### A target volume per atom among crystals that contain zirconium

One candidate at a time, PBEsol runs in the unnamed code look for a crystal among 14 crystals that contain zirconium with a volume per atom of 14.30 Å³, within 0.40 Å³. Each candidate's mean atomic mass is known beforehand and listed below.

```
candidate	mean atomic mass (u)
Zr2Ga (I4/mcm)	84
CeZr3O8 (Pm-3m)	45
Zr2SiGeO8 (I-4)	34
ZrTiN2 (P2/m)	42
BaSrZr2O6 (P4/mmm)	50
ZrHfV4Co4 (Cmmm)	71
ScZrAg6 (P-6m2)	98
Zr3HfN4 (Cmmm)	64
ZrC (P6_3mc)	52
SrZrC4 (C2/m)	38
ZrNbV2N4 (P4/mmm)	43
ZrZn4Bi2As2 (P4/mmm)	102
ZrHf2TiO8 (Pmm2)	52
ZrWGe2 (P-6m2)	105
```

The choice is guided by earlier results for crystals that contain zirconium: a higher mean atomic mass has mostly come with a larger volume per atom.

ZrHf2TiO8 comes first. Its volume per atom is 10.68 Å³.

The result is too low. Next comes ZrHfV4Co4, whose mean atomic mass is higher (71 u). It gives 14.19 Å³.

This crystal fits the target, so the search stops here.